For PbF2 (Pnma) we are looking for the thickness of a film with (001) faces that gives a mean nearest-neighbour distance of 2.344 Å, with a tolerance of 0.004 Å. The calculations use AM05 in SIESTA. Keep in mind that runs are possible only at 3.9, 7.8, 11.7 and 15.7 Å, and at no other setting.

A first run at 7.8 Å gives 2.401 Å. The result is too high, and we need a second point to know which way to move. At 15.7 Å we get 2.433 Å. The last step took us further from the target, so we switch sides and run at 3.9 Å. The result is 2.346 Å. This is close enough to 2.344 Å, and we can stop after three runs.